This section describes a search for the biaxial strain in the (0001) plane that brings the in-plane stress of GaBP2 (R3m) to 4.0 GPa, within a tolerance of 0.5 GPa. All runs used PET-OMAD-S in UPET. Only the settings -2, -1, +1 and +2 % are accessible in these calculations.

The first run, at −1 %, gives −2.2 GPa.
Our value is too low. We know that more stretching needs more tensile stress, so the next setting to try is +1 %, and it yields 2.3 GPa.
Fitting a straight line to the last two points gives an estimate of about +1.8 %. The next run is at the nearest available setting, +2 %, and gives 4.3 GPa.
With this, the target of 4.0 GPa is met within the tolerance, and the search is finished after three runs.